Among 14 crystals that contain gallium, I searched for one whose band gap equals 1.06 eV to within 0.05 eV, using PBE+SOC calculations in SIESTA, one candidate at a time. Prior to these calculations, the crystal structures were relaxed with PBEsol. The table below gives the known mean atomic mass for every candidate.

```
candidate	mean atomic mass (u)
Ga3InAs3P (Pm)	72.47
AlGa3As3P (Pm)	61.49
Ga2InSb3 (I-4m2)	103.26
Ga4SeS3 (Pm)	56.76
Ga2In4As3P3 (Cm)	76.37
GaInSb2 (P-4m2)	107.02
Ga2SbAs (P3m1)	84.03
Ga2AsP (P3m1)	61.34
GaSi (I-4m2)	48.90
Ga3SbAs3P (Pm)	73.33
AlGaIn2N4 (Cm)	47.80
Ga2InP3 (I-4m2)	57.86
AlGa2As2P (P3m1)	57.87
GaInP2 (P-4m2)	61.62
```

In earlier results for crystals that contain gallium, the ones whose mean atomic mass is higher mostly have a band gap that is smaller. This trend, which I apply only within crystals that contain gallium, guided the choice. The first candidate is Ga4SeS3, whose band gap comes out as 1.82 eV. To bring the result down, I turned to Ga2SbAs, which has a higher mean atomic mass of 84.03 u. Its result is 0.00 eV. The last two results, joined by a straight line, point to a mean atomic mass of about 68.15 u. Among those left, Ga3InAs3P is closest, at 72.47 u. It yields 0.27 eV. The value is below the target. Moving to a lower mean atomic mass, I calculated Ga2InP3, whose mean atomic mass is 57.86 u, and found 1.35 eV. From a linear estimate based on the last two results, the target corresponds to a mean atomic mass near 61.78 u. The closest remaining candidate is GaInP2, with 61.62 u. Its result is 1.05 eV. This crystal is therefore the one I was looking for.